**Finding the thickness of a film with (110) faces that gives YMg (CsCl type) the wanted work function**

At what thickness of a film with (110) faces does the work function of YMg (CsCl type) come to 3.916 eV (within 0.003 eV)? To find out, we ran LDA calculations in CP2K. Only a fixed set of settings is available for runs, namely 8.1, 10.8, 13.4 and 16.1 Å.

The first run, at 8.1 Å, gives 3.825 eV. The first run already used the setting at one end of the range, and the result came out too low. That leaves only the settings on one side, so the next run uses 10.8 Å, which gives 3.918 eV. This is close enough to the target of 3.916 eV, which ends the search after two runs.